Which of 9 crystals that contain aluminium has an effective electron mass of 0.310 mₑ, within 0.020 mₑ? We calculate the effective electron mass with mBJ in VASP, one candidate at a time. Structure relaxation precedes these calculations and uses r2SCAN.

Earlier calculations supply the minimum direct gaps listed here for all candidates.

```
candidate,minimum direct gap (eV)
Al2Ga2SiO8 (Cm),5.51
AlGa2As3 (Cm),1.72
YSc2AlO6 (P-6m2),5.23
Y2AlN3 (Immm),2.10
Al3CuAs2Te2 (P-4m2),1.32
SrZrAl2O6 (R32),4.15
CaAlSbO (P6_3mc),2.49
AlInO3 (R-3),4.63
RbAlSiO4 (P6_3),7.49
```

For crystals that contain aluminium, earlier results link a larger minimum direct gap to a larger effective electron mass in most cases. The search uses this to pick candidates.

The search begins with YSc2AlO6, whose effective electron mass is 0.713 mₑ.

That is too high, so the next candidate has a smaller minimum direct gap: CaAlSbO, at 2.49 eV. It gives 0.306 mₑ.

The result for CaAlSbO comes out at 0.306 mₑ, close enough to 0.310 mₑ, and ends the search.